Finding the biaxial strain in the (111) plane that gives Ca3SbN (Pm-3m) a desired density

We want to find the biaxial strain in the (111) plane at which Ca3SbN (Pm-3m) has a density of 3.95 g/cm³, to within 0.01 g/cm³, using PBEsol calculations in VASP. Calculations are available only at the following settings: -3, -2, -1 and 0 %.

The search opens with a run at 0 %, which gives 3.82 g/cm³. The value so far is too low. Since stretching a crystal usually lowers its density, the next setting to try is -2 %, which gives 3.94 g/cm³. This is close enough to 3.95 g/cm³ to end the search, which took two runs in total.